## The volume per atom of TiMoSeS3 (P3m1) as a function of strain along [11-20] under uniaxial stress

At which strain along [11-20] under uniaxial stress does the volume per atom of TiMoSeS3 (P3m1) reach 18.346 Å³, within 0.007 Å³? This is answered by calculations with PBE+D3(BJ) in VASP 6.6.1. Runs can be carried out at -1.5, -1, -0.5 and 0 %, and at no other setting.

We begin at 0 %, which yields 18.392 Å³. Result so far: too high. Physical basis for the next step: stretching a crystal usually gives it more volume. Next setting: -0.5 %, giving 18.346 Å³. Since this value is within the tolerance, no further run is needed. In total, the search took two runs.